Aim of this series: the strain along [0001] under uniaxial stress giving Si2GeC (P3m1) a Fermi velocity of 5.272 ×10⁵ m/s within 0.040 ×10⁵ m/s, found from runs with PBEsol in GPAW. Settings available for the runs: -3.6, -2.4, -1.2 and 0 %. Nothing in between could be run.

Started at 0 %. Result: 5.657 ×10⁵ m/s. The result of the first run, made at an end of the range of settings, was too high. That left only the settings on one side. -2.4 % was tried next and gave 5.163 ×10⁵ m/s.

The results at -2.4 % and 0 % lay on either side of the target. A run at -1.2 %, between the two, gave 5.359 ×10⁵ m/s. Between the neighbouring settings -2.4 % and -1.2 % the result crossed the target, 5.272 ×10⁵ m/s, but neither run landed within the tolerance. Best result: -1.2 %, giving 5.359 ×10⁵ m/s. A straight-line estimate placed the target near -1.7 %.